Selecting from zirconium vacancies by defect formation energy

Which of 11 zirconium vacancies has a defect formation energy of 4.465 eV? A deviation of up to 0.200 eV is accepted. The defect formation energy is computed with PBE+D3(BJ) in VASP 6.6.1, for one crystal after another. Each candidate has a maximum shift of a host atom from earlier calculations. These values are collected in the following table.

```
candidate    crystal structure                                       defect  max. shift of a host atom (Å)
Zr2SeS3                  P-3m1   Zr vacancy (site 2 of 3), cell of 35 atoms                           1.04
ZrSnS4                    P3m1                 Zr vacancy, cell of 23 atoms                           0.91
ZrSnTe4                   P3m1                 Zr vacancy, cell of 23 atoms                           1.25
ZrIN                      R-3m                 Zr vacancy, cell of 23 atoms                           0.19
ZrS2                 CdI2 type                 Zr vacancy, cell of 26 atoms                           0.98
ZrO2                 CdI2 type                 Zr vacancy, cell of 26 atoms                           0.98
Zr2HfSe6                 P-3m1                 Zr vacancy, cell of 35 atoms                           0.10
Zr2Pt3Se7S3               P3m1  Zr vacancy (next to 6 Se), cell of 44 atoms                           0.28
ZrHfTeS3                  P3m1                 Zr vacancy, cell of 23 atoms                           0.32
ZrWS4                    P-6m2                 Zr vacancy, cell of 23 atoms                           1.51
ZrTiSe2S2                P-3m1                 Zr vacancy, cell of 23 atoms                           0.03
```

The choice of candidates is guided by earlier results for zirconium vacancies. In these, the defect formation energy is mostly lower when the maximum shift of a host atom is larger. The search starts with the Zr vacancy in ZrHfTeS3. The result is 4.869 eV. Since the value is too high, the next crystal needs a larger maximum shift of a host atom. The Zr vacancy in ZrSnS4 has a maximum shift of a host atom of 0.91 Å. Its calculated value is 6.670 eV. The Zr vacancy in ZrSnS4 breaks the expected tendency. Its result is further from the target than before. The maximum shift of a host atom is therefore not the only factor. Since the value is too high, the next crystal needs a larger maximum shift of a host atom. The Zr vacancy in ZrWS4 has a maximum shift of a host atom of 1.51 Å. Its calculated value is 4.445 eV. Its result matches the target of 4.465 eV within the tolerance. This crystal is the one sought.